The target is a minimum direct gap of 1.57 eV, within 0.08 eV, among 10 crystals of space group Immm. Each candidate is calculated in turn with LAK, using VASP. The geometries used here come from an earlier relaxation with PBEsol. Each candidate's mean atomic mass, known beforehand, is given in the following table.

```
candidate,mean atomic mass (u)
Sc2GaN3,33.6
Sc2InN3,41.1
Ga2InN3,49.4
Sc2AlN3,26.5
MgCd2Se3,81.0
Sc3Al2N5,25.9
Si3GeO8,23.7
MgCd2S3,57.6
Al2InN3,35.1
AlGa2N3,34.7
```

Among crystals of space group Immm, a higher mean atomic mass has mostly gone with a smaller minimum direct gap in earlier results, and the search uses this to choose.

A first calculation, for Sc2GaN3, yields 2.37 eV.

Too high a value calls for a higher mean atomic mass. The candidate Ga2InN3, with 49.4 u, is calculated next and gives 1.54 eV.

This is the crystal the search was looking for, found after two runs.